For Pt3Te2Se3S (P3m1), the biaxial strain in the (0001) plane giving a density of 9.82 g/cm³ within 0.01 g/cm³ is searched for, using PBE+D3(BJ) as implemented in VASP 6.6.1. The settings considered here are restricted to 0, +0.5, +1 and +1.5 %.

The search is begun at 0 %, where 9.85 g/cm³ is found.

It is known that stretching a crystal usually lowers its density. With the current value too high, the calculation was therefore repeated at +1 %, which yielded 9.79 g/cm³.

A linear estimate from the last two runs places the target near +0.50 %. The closest setting available is +0.5 %, and it yields 9.82 g/cm³.

The result is therefore sufficiently close to the target of 9.82 g/cm³, and no further runs were needed.